Among 13 crystals of three elements, the one with a volume per atom of 9.1 Å³, within 0.4 Å³, was sought by calculating one candidate after another with PBE in VASP. The following table gives the known mean atomic mass of each candidate.

| candidate | structure | mean atomic mass (u) |
|---|---|---|
| LaGa2Pd2 | P4/nmm | 98 |
| NbSi3C4 | Cmmm | 28 |
| HfNiGe2 | Pmmn | 96 |
| AlB4N5 | R3m | 14 |
| ZnCdO2 | P3m1 | 52 |
| In4As3P | Cmmm | 89 |
| SnPbO3 | cubic perovskite | 75 |
| Y5Cr2B7 | Cmmm | 45 |
| Al4RhRu3 | Im-3m | 64 |
| BaNi4Sn2 | I4/mcm | 87 |
| TaCrC2 | P-6m2 | 64 |
| Ti5MnSb2 | I4/mcm | 67 |
| Cr2SiP | P-6m2 | 41 |

For crystals of three elements, previous results indicate that the volume per atom is mostly larger when the mean atomic mass is higher, and the search made use of this.

Ti5MnSb2 is taken first, and its volume per atom comes to 17.7 Å³.

The value is too high, which points to a crystal with a lower mean atomic mass, and AlB4N5, whose mean atomic mass is 14 u, yields 6.9 Å³.

From a straight line through the last two results, the target should lie at a mean atomic mass of about 25 u. Among the remaining crystals, NbSi3C4, at 28 u, is closest and gives 9.3 Å³.

This crystal meets the target within the tolerance and ends the search.